Searching crystals that contain sulfur for a target volume per atom

Which of 14 crystals that contain sulfur has a volume per atom of 20.82 Å³, within 0.50 Å³? We calculate the volume per atom for one candidate at a time with PBEsol in the unnamed code.

The mean atomic mass of every candidate is already known and is listed below.

\begin{tabular}{lrr}
\hline
candidate & structure & mean atomic mass (u) \\
\hline
Sr2VReS6 & Fm-3m & 60 \\
Mg5HgS6 & P3m1 & 43 \\
Ba2HfS4 & I4/mmm & 83 \\
CuS & zinc blende & 48 \\
TaVS5 & Cmmm & 56 \\
Ge3Sn3Te3Se2S & Cm & 96 \\
CsAgMoS4 & F-43m & 66 \\
Ga3CuP2S2 & P-4m2 & 50 \\
GaCuS2 & P3m1 & 49 \\
MgBe4Se4S & Imm2 & 41 \\
Ti2Pb3S7 & I4/mmm & 78 \\
Cd2Cu4Sn2Te7S & Cm & 103 \\
TlBiS2 & P-6m2 & 119 \\
LiBiS3 & R-3c & 62 \\
\hline
\end{tabular}

The search is guided by earlier results for crystals that contain sulfur: where the mean atomic mass is higher, the volume per atom is mostly larger too.

Starting with Ba2HfS4, we get 26.64 Å³. We need a lower value and therefore a lower mean atomic mass. The next candidate, LiBiS3 (62 u), yields 21.63 Å³. A straight line through the last two results puts the target at a mean atomic mass of about 59 u. Of those left, Sr2VReS6 comes nearest (60 u), and it gives 20.08 Å³. This search ends after three runs with no match for the target of 20.82 Å³. By the search rule, the mean atomic mass of the wanted crystal should lie between 60 u and 62 u. No candidate left on the list has a mean atomic mass there. The best result so far was that of Sr2VReS6, at 20.08 Å³.